For MoSi2 (I4/mmm), the thickness of a film with (001) faces giving a density of states near the Fermi level of 0.33 states/eV per atom within 0.03 states/eV per atom is located by calculations with PBE in Quantum ESPRESSO. Structural relaxation preceded these calculations and was carried out with PBEsol. Runs can be performed at 3.9, 7.8, 11.7 and 15.6 Å, and at no other setting.

The first run, at 7.8 Å, gives 0.46 states/eV per atom.
The value is too high. One run does not indicate the direction, so a second run follows at 15.6 Å, giving 0.25 states/eV per atom.
With the target between the results at 7.8 Å and 15.6 Å, 11.7 Å is chosen next. The result is 0.33 states/eV per atom.
This lies within the tolerance of the target value, and the search ends here.